To find which of 10 crystals of space group I4_1/amd that contain oxygen reaches an effective electron mass of 1.2 mₑ to within 0.1 mₑ, candidates were calculated in turn using PBE as implemented in VASP.

The candidates and their band gap, as known from earlier calculations, are set out below.

```
candidate	band gap (eV)
BiVO4	2.649
YBiO4	0.800
HfO2	4.440
LuVO4	2.855
CsReO4	4.148
TiO2	2.095
TaGaO4	3.642
Cu2PbO2	0.713
BaCu2O2	1.434
ZrO2	3.895
```

In earlier results for crystals of space group I4_1/amd that contain oxygen, the band gap and the effective electron mass mostly rise together, and this relation guided which candidate came next.

A calculation for Cu2PbO2, the first candidate, yields 0.4 mₑ.

The value being too low, the search turns to TiO2, which has a larger band gap (2.095 eV). Its calculated value is 0.6 mₑ.

As the value is below the target, LuVO4 is chosen next for its larger band gap of 2.855 eV, and it gives 1.2 mₑ.

Its result meets the target of 1.2 mₑ within the tolerance, which identifies it as the crystal sought.